The search covers 8 crystals of two elements, looking for a minimum direct gap of 1.2 eV give or take 0.1 eV. Each candidate is calculated in turn, with RS-DDH in VASP 6.6.1. Geometries come from an earlier relaxation with r2SCAN+D3(BJ). Below are the candidates and their already known mean atomic mass.

\begin{tabular}{lr}
\hline
candidate & mean atomic mass (u) \\
\hline
InSe (P-6m2) & 97 \\
SnS2 (CdI2 type) & 61 \\
GaSe (P6\_3mc) & 74 \\
ZrS2 (R-3m) & 52 \\
Bi2Te3 (R-3m) & 160 \\
SnO (Pmn2\_1) & 67 \\
AlSe (P6\_3mc) & 53 \\
InSe (P6\_3mc) & 97 \\
\hline
\end{tabular}

Earlier results suggest a rule for crystals of two elements. Those with a higher mean atomic mass mostly show a smaller minimum direct gap, and the next candidate is picked accordingly. For ZrS2, the first candidate, the minimum direct gap is 2.7 eV. That is too high, so next comes a crystal with a higher mean atomic mass: InSe (P-6m2), at 97 u. It gives 1.2 eV. Target met: InSe (P-6m2) gives 1.2 eV. The search took two runs.